This entry searches 12 crystals that contain germanium for a volume per atom of 24.882 Å³. A deviation of 0.500 Å³ is accepted. Each candidate is calculated in turn with SevenNet-l3i5 in SevenNet.

The following table lists each candidate with its mean atomic mass.

```
candidate                  mean atomic mass (u)
ZnCu2GeSe2S2 (Fmm2)                          61
Sc2CuGeN4 (P-6m2)                            35
ZrHfGe2O8 (I-4m2)                            45
SiGe (Pmma)                                  50
GeSnO3 (cubic perovskite)                    48
Si5GeSn2 (P3m1)                              56
Cd2GeSnO6 (R3)                               51
Pt4Si3Ge3 (P-6m2)                           108
ZnGeN2 (R3m)                                 42
MnNiGe (P6_3/mmc)                            62
Ge2TeSe (R-3m)                               88
NiGe (zinc blende)                           66
```

For crystals that contain germanium, the mean atomic mass and the volume per atom tend to rise together. A higher mean atomic mass usually means a larger volume per atom. The search uses this pattern. Candidate one is ZnCu2GeSe2S2. The calculated value is 20.744 Å³. The value is too low. The search moves to a higher mean atomic mass. For Ge2TeSe, with 88 u, the result is 24.994 Å³. This is the crystal sought. The search stops after two runs.